The aim is to find the biaxial strain in the (0001) plane that brings the band gap of WMoS4 (P-6m2) to 0.47 eV, within a tolerance of 0.02 eV. The calculations are carried out with optB88-vdW in SIESTA. No settings other than 0, +0.75, +1.5 and +2.25 % could be computed in this series.

The initial run at +1.5 % returned 0.61 eV.

The value exceeds the target, and one run alone does not indicate the direction. A second run at +0.75 % gave 0.74 eV.

A linear estimate from the last two results places the target near +2.31 %. The run at +2.25 %, the closest setting available, gave 0.48 eV.

With 0.48 eV at +2.25 %, the target of 0.47 eV is met. The search is complete after three runs.

All runs mentioned so far are summarised below, in the order they were made.

```
strain (%)	band gap (eV)
1.5	0.61
0.75	0.74
2.25	0.48
```